# Setting the pressure to reach a wanted change in volume per atom for Cu3Au (Cu3Au type)

Let us find the pressure at which Cu3Au (Cu3Au type) reaches a change in volume per atom of −4.065 %, to within 0.400 %. We try settings one at a time, calculating each with SIESTA at the PBE level. Only the settings 4, 8, 12 and 16 GPa are open to us, so we work with these.

Run one is at 4 GPa and yields −2.725 %. We began at one end of the range and got a value above the target. The search can only continue in one direction now. Trying 12 GPa gives −6.755 %. Drawing a straight line through the last two points, we expect the target near 6.7 GPa. We run the closest setting, 8 GPa, and get −4.830 %. Neither 4 GPa nor 8 GPa gives a result within the tolerance, although the target of −4.065 % lies between them and they are neighbouring settings. The nearer one is 8 GPa, at −4.830 %. If we join the two results with a straight line, the target is reached at about 6.5 GPa.